To identify which of 10 crystals that contain gallium reaches a formation energy of -0.467 eV/atom within 0.090 eV/atom, the formation energy is calculated candidate by candidate with MACE-MPA-0+D3(BJ) as implemented in MACE 0.3.16.

The table below lists the known mean atomic mass of each candidate.

| candidate | structure | mean atomic mass (u) |
|---|---|---|
| ScGa2InO6 | P-3m1 | 39.5 |
| Ga3TeSe2 | Cm | 82.5 |
| AlGaO3 | Pm | 28.9 |
| GaCuS2 | R-3m | 49.3 |
| GaInTe2 | P-6m2 | 109.9 |
| ScGa2InO6 | R3 | 39.5 |
| ScGaIn2N4 | P3m1 | 50.0 |
| Zn2Al2GaInO8 | C2/m | 35.5 |
| Ga2In2SbAs3 | Pm | 89.5 |
| GaTe | P-6m2 | 98.7 |

Among crystals that contain gallium, a higher mean atomic mass has been found in earlier results to go mostly with a higher formation energy, and the selection was guided accordingly.

Calculation of Ga2In2SbAs3 as the first candidate yields -0.186 eV/atom.

To lower the result, a crystal with a lower mean atomic mass is selected: Ga3TeSe2 (82.5 u). Its calculation yields -0.504 eV/atom.

This crystal meets the target within the tolerance and is thus the one being looked for.